### Searching crystals of space group R32 that contain oxygen for a chosen minimum direct gap

Here is our question. Which of 11 crystals of space group R32 that contain oxygen has a minimum direct gap of 4.06 eV, within 0.09 eV? We calculate the minimum direct gap for one candidate at a time, using SCAN in VASP. The structures used here were not relaxed with the same method. They were relaxed beforehand with r2SCAN.

The table below lists the mean atomic mass of every candidate. These values are already known.

| candidate | mean atomic mass (u) |
|---|---|
| KBe2BH2O3 | 13.1 |
| KBe2BBr2O3 | 30.6 |
| MgZrAl2O6 | 26.5 |
| KBe2BO3F2 | 17.1 |
| KBe2BCl2O3 | 20.8 |
| MgAl2SnO6 | 29.3 |
| LuYSc2O6 | 45.0 |
| MgHfAl2O6 | 35.3 |
| SrAl2B2O7 | 22.9 |
| YSc2AlO6 | 30.2 |
| LaYSc2O6 | 41.4 |

Earlier results for crystals of space group R32 that contain oxygen show a trend. Those with a higher mean atomic mass mostly have a smaller minimum direct gap. We use this to guide our choice. Our first choice is KBe2BH2O3. For it we obtain 5.56 eV. The value lies above the target. The next candidate should have a higher mean atomic mass. SrAl2B2O7 has 22.9 u, and it gives 5.20 eV. The result is above what we want. We turn to KBe2BBr2O3, which has a higher mean atomic mass of 30.6 u. Its calculation gives 5.45 eV. This step did not help. The result for KBe2BBr2O3 went the wrong way. The mean atomic mass is only a rough guide. So we keep searching. Since the value is above the target, LaYSc2O6 is chosen for its higher mean atomic mass (41.4 u). Result: 4.54 eV. The target is lower than this. We move to a crystal with a higher mean atomic mass. That is LuYSc2O6, at 45.0 u. The result is 4.12 eV. This crystal is the one we wanted. The search ends after five runs.